Among 8 crystals that contain indium, a crystal with a band gap of 2.77 eV is sought, with a tolerance of 0.05 eV. Each candidate is calculated in turn, using HSEsol in VASP 6.6.1. The structures were not relaxed at the level used here. They were relaxed beforehand with PBE.

The candidates and their known mean atomic masses are listed below.

<table>
<tr><th>candidate</th><th>structure</th><th>mean atomic mass (u)</th></tr>
<tr><td>GaInBiAs</td><td>P3m1</td><td>117.1</td></tr>
<tr><td>Al2InAs3</td><td>Imm2</td><td>65.6</td></tr>
<tr><td>AlIn2As2P</td><td>P3m1</td><td>72.9</td></tr>
<tr><td>AlGaIn4As6</td><td>Cm</td><td>83.8</td></tr>
<tr><td>Al3In3Sb4AsP</td><td>Cm</td><td>84.9</td></tr>
<tr><td>GaInAsP</td><td>P3m1</td><td>72.6</td></tr>
<tr><td>Al2GaInN4</td><td>P-4m2</td><td>36.8</td></tr>
<tr><td>GaInN2</td><td>R3m</td><td>53.1</td></tr>
</table>

The choice of candidates rests on earlier results for crystals that contain indium. In these, the band gap is mostly smaller where the mean atomic mass is higher.

The first candidate is GaInBiAs. Its band gap comes out as 0.00 eV.

A result that is too low calls for a lower mean atomic mass. The candidate Al2GaInN4 has 36.8 u. It yields 2.77 eV.

The result meets the target of 2.77 eV within the tolerance. This crystal is the one sought, and the search ends after two runs.